We search 9 crystals that contain iridium for a density of states near the Fermi level of 1.450 states/eV per atom within 0.020 states/eV per atom, running r2SCAN in GPAW 26.7.0 for one candidate after another.

Known values of the mean atomic mass for the candidates:

```
candidate	structure	mean atomic mass (u)
BaIn2AgIr	I4mm	133
PtIr	CsCl type	194
AlIr	R-3m	110
AlCu2Ir	R3m	87
HfTiIr6	Fm-3m	172
Al6Cu2Ir	P2/m	53
Ir2P	antifluorite	138
Sr2TiIrO6	P4/mmm	51
NiIr3Si3Ge	Pm	99
```

Earlier results for crystals that contain iridium show that those with a higher mean atomic mass mostly have a higher density of states near the Fermi level. This guides the choice of the next candidate. Starting with AlCu2Ir, we obtain a density of states near the Fermi level of 0.431 states/eV per atom. Since the value is too low, we choose PtIr, whose mean atomic mass is higher at 194 u. The result is 1.437 states/eV per atom. With this result, the sought crystal is found and the search is complete.